Candidates from crystals that contain tungsten with a prescribed maximum zone-centre phonon frequency without LO shift

This section describes a search among 8 crystals that contain tungsten for a maximum zone-centre phonon frequency without LO shift of 351.53 cm⁻¹ (tolerance 20.00 cm⁻¹). Candidates were calculated sequentially with r2SCAN+D3(BJ) in the unnamed code. The bulk modulus of each candidate, as known from earlier calculations, is listed in the table below.

```
candidate  structure  bulk modulus (GPa)
WTeSe          P-6m2                47.5
W4TeS7          P3m1                60.1
WMoSe3S       Pmn2_1                54.1
WMoO4             Cm               111.5
LiWO3           R-3c               166.4
WSe2        P6_3/mmc                53.5
WMoTe2Se2      P-6m2                46.9
WMoSe2S2       P-6m2                56.9
```

Earlier results for crystals that contain tungsten show that those with a higher bulk modulus mostly have a higher maximum zone-centre phonon frequency without LO shift, and this trend was used to guide the choice of candidates.

Starting with WMoSe2S2, the calculated maximum zone-centre phonon frequency without LO shift is 462.58 cm⁻¹. This is too high, so a crystal with a lower bulk modulus was chosen next: WMoTe2Se2, with a bulk modulus of 46.9 GPa. It gives 342.07 cm⁻¹. This crystal meets the requirement, and no further candidates were examined.